The Debye temperature was to come to 572.7 K, within 10.0 K, for one of 9 crystals of three elements. The candidates were calculated singly with PBEsol in SIESTA.

Each candidate's mean atomic mass, known beforehand, is given in the table below.

```
candidate         structure  mean atomic mass (u)
Mn2TeSe                P3m1                    79
Mg3Cd5Si4             P-43m                    62
Ba4TeSe3              Pm-3m                   114
SrZrO3               P4/mbm                    45
CaWS4                I4_1/a                    59
CuBiO2                 R-3m                    76
PbZrO3     cubic perovskite                    69
LiGaSe2               I-42d                    59
BaWO3      cubic perovskite                    74
```

For crystals of three elements, a higher mean atomic mass had mostly gone with a lower Debye temperature in earlier results, and this was used to decide which candidate to try.

1. The first candidate was BaWO3, with a Debye temperature of 469.0 K.
2. The value was below the target. A lower mean atomic mass was needed, and Mg3Cd5Si4, at 62 u, gave 307.9 K.
3. Against the rule of thumb, Mg3Cd5Si4 took the result further from the target. The mean atomic mass was clearly not the only factor, and the search continued. Being too low, the result pointed to a lower mean atomic mass. SrZrO3 (45 u) was calculated next and gave 577.1 K.

This was the crystal that was sought, and the search stopped after three runs.